The question considered here is the biaxial strain in the (0001) plane at which GaInP2 (R3m) attains a mean nearest-neighbour distance of 2.4214 Å, with a tolerance of 0.0010 Å. Calculations with MACE-MPA-0+D3(BJ), carried out in MACE, are used to answer it. Calculations are available only at -0.75, 0, +0.75 and +1.5 %.

A first calculation at -0.75 % yields 2.4080 Å. So far the result is too low. It is known that stretching a crystal usually moves its atoms apart. The search therefore moves to 0 %, and the result there is 2.4147 Å.

On a linear estimate from the last two points, the target would be met at about +0.75 %. A run at +0.75 %, the nearest setting available, gives 2.4214 Å. The value is thus close enough to the target of 2.4214 Å, and the search concludes.